Search for a wanted estimated Vickers hardness among crystals that contain carbon

This memo describes a search among 15 crystals that contain carbon for a crystal whose estimated Vickers hardness is 5.70 GPa, within 0.90 GPa. Each candidate is calculated in turn with PET-OMat-S in UPET 0.3.1.

Earlier calculations give the mean nearest-neighbour distance of each candidate, as listed below.

```
candidate,structure,mean nearest-neighbour distance (Å)
Si3GeC2,Cc,1.988
Si5C,P3m1,2.133
Si3GeC2,C222_1,2.004
SiSn3C4,P-43m,2.034
Ge3C5,P-43m,1.779
SiGe4Sn3C8,Fmm2,2.009
Si3Ge3Sn2C2,Cm,2.138
Si12SnC3,P3m1,2.110
Si5GeSnC,Amm2,2.214
SiGe2Sn3C2,Cmm2,2.185
Si5SnC6,P31m,1.915
Si4Ge4SnC,R3m,2.298
SiC,P6_3mc,1.894
SiC,I2_12_12_1,1.809
Ge12SnC3,Pm,2.190
```

Among crystals that contain carbon, a larger mean nearest-neighbour distance has mostly gone together with a lower estimated Vickers hardness in earlier results, and the search uses this to choose the next candidate. We start with Si5C, which gives 9.22 GPa. This is too high, so the next candidate has a larger mean nearest-neighbour distance: Ge12SnC3, whose mean nearest-neighbour distance is 2.190 Å. It gives 6.07 GPa. The search ends with Ge12SnC3, whose value of 6.07 GPa meets the target after two runs.